Selecting one of the crystals of space group P3m1 by its minimum direct gap

A minimum direct gap of 3.5 eV, within 0.1 eV, is sought among 8 crystals of space group P3m1. Candidates are calculated one after another with vdW-DF-cx in SIESTA 5.4.2. All structures were first relaxed with r2SCAN. The values were then calculated on these structures. The mean atomic mass of each candidate is already known. It is listed below.

| candidate | mean atomic mass (u) |
|---|---|
| GaBN2 | 27.1 |
| ScInO3 | 41.6 |
| Al4SbAs2P | 51.3 |
| ZnS | 48.7 |
| ScAl3N4 | 22.7 |
| Al2BN3 | 17.8 |
| Al3SbAs2 | 58.8 |
| GaInP2 | 61.6 |

Earlier results for crystals of space group P3m1 suggest a rule. A higher mean atomic mass mostly comes with a smaller minimum direct gap. Candidates were chosen with this in mind.

The first candidate is Al3SbAs2. Its minimum direct gap is 0.7 eV. This falls short of the target. GaBN2 is chosen next, since its mean atomic mass of 27.1 u is lower. The result is 3.5 eV. This crystal is therefore the one sought.